Which of 13 crystals that contain indium has an elastic constant C11 of 138 GPa within 2 GPa? Elastic constant C11 is calculated one candidate at a time with GFN1-xTB in tblite.

The mean nearest-neighbour distance of the candidates, from earlier calculations:

| candidate | structure | mean nearest-neighbour distance (Å) |
|---|---|---|
| In4As3P | I-42m | 2.600 |
| ScIn6BN8 | P-42m | 1.937 |
| In3AsP2 | P-4m2 | 2.591 |
| In6AsP5 | P-4m2 | 2.588 |
| YGa6InN8 | P-42m | 2.002 |
| In6As3P2N | P31m | 2.447 |
| Al2In3P5 | I-4m2 | 2.493 |
| Al2In3As3P2 | R3m | 2.476 |
| Ga3In2P5 | R3m | 2.446 |
| In5AsP4 | R3m | 2.586 |
| In4As2PN | P-42m | 2.405 |
| Al2InP3 | P3m1 | 2.424 |
| In2AsP | I-42d | 2.593 |

Earlier results for crystals that contain indium show that a larger mean nearest-neighbour distance mostly goes with a lower elastic constant C11. This guides the choice of candidates.

1. Candidate 1 is In2AsP, with an elastic constant C11 of 77 GPa.
2. Since the target is undershot, the next candidate is YGa6InN8, whose mean nearest-neighbour distance is smaller at 2.002 Å, and it returns 134 GPa.
3. By a straight line through the last two results, the target lies near a mean nearest-neighbour distance of 1.961 Å. ScIn6BN8, at 1.937 Å, comes nearest and gives 137 GPa.

This crystal is the one looked for, and the search ends here.